## Screening crystals of space group P3m1 that contain oxygen for density

Which of 12 crystals of space group P3m1 that contain oxygen has a density of 7.81 g/cm³, within 0.20 g/cm³? Candidates are calculated one after another with PBEsol in Quantum ESPRESSO.

Each candidate's mean atomic mass, known beforehand, is given in the following table.

```
candidate  mean atomic mass (u)
W2SiGeO8                     50
ZnCuO2                       40
AlCuO2                       31
GaCuO2                       41
LaAlO3                       43
NbWCO                        76
K3NaTeSO8                    31
La2YSc3O9                    43
CaMgZnO3                     30
InCuO2                       53
ZnHgSeO                      90
TiHgCO                       69
```

The choice is guided by earlier results for crystals of space group P3m1 that contain oxygen: those with a higher mean atomic mass mostly have a higher density. ZnHgSeO comes first. Its density is 8.02 g/cm³. With the result too high, NbWCO is chosen for its lower mean atomic mass of 76 u. It returns 10.14 g/cm³. Against expectation, the result for NbWCO moves away from the target, so mean atomic mass is not the only influence. Since the result exceeds the target, InCuO2 follows, its mean atomic mass being lower at 53 u. The result is 6.48 g/cm³. Since the result falls short of the target, TiHgCO follows, its mean atomic mass being higher at 69 u. The result is 7.75 g/cm³. With this result, the crystal sought has been found, and the search stops after four runs.